The question is which of 8 point defects in crystals that contain silicon has a substitution energy of 6.61 eV within 0.30 eV. To answer it, we calculate the substitution energy with HSE06 in VASP, taking the candidates one by one.

From earlier calculations we already know the distance to the site's neighbours of each candidate, as listed in the following table.

| candidate | crystal structure | defect | mean distance to neighbours (Å) |
|---|---|---|---|
| CdCuAgSiTe4 | I-4 | Au-doped, cell of 40 atoms | 2.7525 |
| BaSi2 | P4_332 | Al-doped, cell of 48 atoms | 2.5061 |
| Cu2HgSiTe4 | I-42m | Ge-doped, cell of 40 atoms | 2.6128 |
| SrSiO3 | cubic perovskite | Ca-doped, cell of 40 atoms | 2.5497 |
| Si2SnN4 | Cc | C-doped, cell of 28 atoms | 1.8424 |
| Mg8SiGe3 | Pm-3m | Sb-doped, cell of 24 atoms | 2.9156 |
| SiO2 | P6_322 | H-doped, cell of 36 atoms | 1.7811 |
| Mg2Si2AsP3 | C2 | Te-doped, cell of 64 atoms | 2.7057 |

Earlier results for point defects in crystals that contain silicon show that those with a larger distance to the site's neighbours mostly have a lower substitution energy, and this guides our choice among the candidates. The first candidate is Ge-doped Cu2HgSiTe4, and the calculation gives a substitution energy of 0.06 eV. To raise the result, a candidate with a smaller distance to the site's neighbours is selected: C-doped Si2SnN4 (1.8424 Å), giving 2.88 eV. As the last result is too low, we pick H-doped SiO2, whose distance to the site's neighbours of 1.7811 Å is smaller, and find 7.00 eV. At this point the search can go no further. The rule we have followed, together with what the calculations have shown, puts the distance to the site's neighbours of the wanted crystal somewhere between 1.7811 Å and 1.8424 Å, yet none of the remaining candidates lies there. Of everything computed in the three runs, the value for H-doped SiO2 came closest, at 7.00 eV.